# Finding the pressure at which Co3IrSi3Ge (R3) reaches a target mean nearest-neighbour distance

At which pressure does the mean nearest-neighbour distance of Co3IrSi3Ge (R3) reach 2.349 Å, within 0.001 Å? Calculations with PET-OMat-S in UPET 0.3.1 should answer this. The choice is limited to 0, 2.5, 5 and 7.5 GPa. Settings in between can't be run.

The search begins at 5 GPa, with a result of 2.345 Å. The value so far is too low. Since pressure usually brings the atoms closer together, the next setting to try is 0 GPa. It gives 2.352 Å. Drawing a straight line through the last two results gives roughly 2.1 GPa. The nearest setting we can use is 2.5 GPa, and it gives 2.349 Å. This meets the target, and we stop.